My aim was to find a crystal among 12 crystals that contain beryllium with a minimum direct gap of 2.033 eV, allowing a deviation of 0.100 eV. Each candidate was calculated separately with PBE in VASP 6.6.1.

I started from earlier calculations of the mean nearest-neighbour distance, which I collected for all candidates in this table:

| candidate | structure | mean nearest-neighbour distance (Å) |
|---|---|---|
| ZnBeCd3Te4Se | C222 | 2.6112 |
| Be2TeS | P-4m2 | 2.2384 |
| Zn6BeCdS8 | P-42m | 2.3018 |
| La2BeSnO6 | R-3 | 2.0325 |
| Sc2BeP2S | P-6m2 | 2.3159 |
| Y3BePS4 | P-43m | 2.3827 |
| Zn2BeHgS4 | P3m1 | 2.2905 |
| BePb2SeS2 | P3m1 | 2.5019 |
| BaBe3O4 | P-62c | 1.7441 |
| MgBe2Pb2S5 | C2/m | 2.2917 |
| Be3CdSe2S2 | P3m1 | 2.1938 |
| BeCd2SeS2 | Imm2 | 2.3945 |

Among crystals that contain beryllium, a larger mean nearest-neighbour distance mostly goes with a smaller minimum direct gap, according to earlier results. This helped me decide which candidate to try.

1. I began the search with ZnBeCd3Te4Se and obtained 0.869 eV.
2. The value was too low. I therefore picked Y3BePS4, with a smaller mean nearest-neighbour distance of 2.3827 Å, and got 1.730 eV.
3. Using the last two results for a linear estimate, I expected the target at a mean nearest-neighbour distance of about 2.3023 Å. Among the remaining crystals, Zn6BeCdS8 with 2.3018 Å was the nearest, and its result was 2.082 eV.

That meets the target of 2.033 eV within the tolerance, so this is the crystal I wanted, found after three runs.